Locating a prescribed shear modulus within a set of crystals of space group Imma

The question is which of 9 crystals of space group Imma has a shear modulus of 89 GPa, to within 3 GPa. Candidates are calculated one after the other with SevenNet-l3i5+D3(BJ) in SevenNet. The starting point is the mean nearest-neighbour distance of each candidate, taken from earlier calculations. The table lists them.

| candidate | mean nearest-neighbour distance (Å) |
|---|---|
| YAlO3 | 1.9643 |
| LaYI2O2 | 2.6495 |
| ScInN2 | 2.2750 |
| BaZrSi2O7 | 1.9065 |
| AlInO3 | 1.9452 |
| BaSrCl2F2 | 2.7391 |
| Y2HfTiO7 | 2.0561 |
| BiSbBr2O2 | 2.5368 |
| GeSnBi2O7 | 2.0552 |

Earlier results for crystals of space group Imma show that the mean nearest-neighbour distance and the shear modulus mostly move in opposite directions. This trend guides the choice of candidates.

The search starts with BiSbBr2O2, which gives 21 GPa. The value falls short of the target, so the search moves to a smaller mean nearest-neighbour distance. The next candidate, AlInO3, has 1.9452 Å. It yields 102 GPa. The last two results define a straight line that meets the target at a mean nearest-neighbour distance near 2.0401 Å. The candidate GeSnBi2O7, with 2.0552 Å, comes closest. The calculation gives 69 GPa. Drawing a straight line through the two latest results gives a mean nearest-neighbour distance of roughly 1.9885 Å. Among those left, YAlO3 lies nearest, at 1.9643 Å. It yields 90 GPa. The target is met by YAlO3, with 90 GPa. Altogether four runs were needed.